We ask at which pressure the Fermi velocity of ScS (rock salt) reaches 7.66 ×10⁵ m/s, within 0.03 ×10⁵ m/s, and answer with PBE calculations in CP2K. We treat the settings as a discrete list: 0, 2.5, 5 and 7.5 GPa. A run at any value outside this list is not possible.

At 0 GPa, our first run yields 7.29 ×10⁵ m/s. Our first choice is the setting at one end of the range, and the result is too low. Only one side is left to search. We continue with 2.5 GPa, which gives 7.48 ×10⁵ m/s. A linear estimate from the last two runs points to about 4.9 GPa. We run at 5 GPa, the closest setting we have, and get 7.66 ×10⁵ m/s. This result meets the target within the tolerance, and the search ends.